Which of 11 films that contain silicon has a work function of 4.33 eV, within 0.05 eV? The work function is calculated with PBEsol in GPAW, one candidate at a time.

The table lists the mean nearest-neighbour distance for each candidate, taken from earlier calculations.

```
candidate	crystal structure	film	mean nearest-neighbour distance (Å)
BaSi(001)	Cmcm	22.5 Å	2.8859
W3Si4Ge2(001)	C2/m	13.5 Å	2.5608
SiGeC(010)	Imm2	6.9 Å	2.0034
Ta2NbW3Si3(010)	–	9 Å, Nb at the surface	2.5330
ZrTiSi2(010)	P2_1/m	7.4 Å	2.4949
SiGeP2(010)	Cm	5.2 Å	2.3148
WSiGe(010)	Pmmn	12.0 Å	2.5998
BaAlSi(11-20)	P-6m2	8.6 Å	2.7841
SiGe2Pb(11-20)	R3m	6.2 Å	2.5288
NbSi2(0001)	P6_222	10.9 Å	2.5740
BaSi2(11-20)	P-3m1	4.0 Å	2.6931
```

Earlier results for films that contain silicon show that a larger mean nearest-neighbour distance mostly goes with a smaller work function. This guides the choice.

The first run, on BaSi(001), yields 2.46 eV. This is too low, so the next candidate has a smaller mean nearest-neighbour distance: SiGeP2(010), at 2.3148 Å. It gives 5.08 eV. A straight line through the last two results puts the target at a mean nearest-neighbour distance of about 2.4783 Å. Of the remaining candidates, ZrTiSi2(010) comes nearest, at 2.4949 Å, and gives 3.76 eV. After three runs, the search stops without a result. The results and the search rule place the wanted mean nearest-neighbour distance between 2.3148 Å and 2.4949 Å. None of the untried candidates lies in this interval. The nearest value came from ZrTiSi2(010): 3.76 eV.